### Finding the biaxial strain in the (100) plane at which LaTa2AlO8 (C2) reaches a target effective electron mass

The effective electron mass of LaTa2AlO8 (C2) should come to 1.03 mₑ, within 0.01 mₑ. Calculations in VASP 6.6.1 with PBE show at which biaxial strain in the (100) plane this happens. Runs are possible only at -1, 0, +1 and +2 %.

We start at +2 % and get 1.14 mₑ. The first run sits at an end of the available range, and its value is too high. This leaves settings on one side only. The next run uses +1 % and gives 1.03 mₑ. With this result inside the tolerance, the search ends. It takes two runs in all.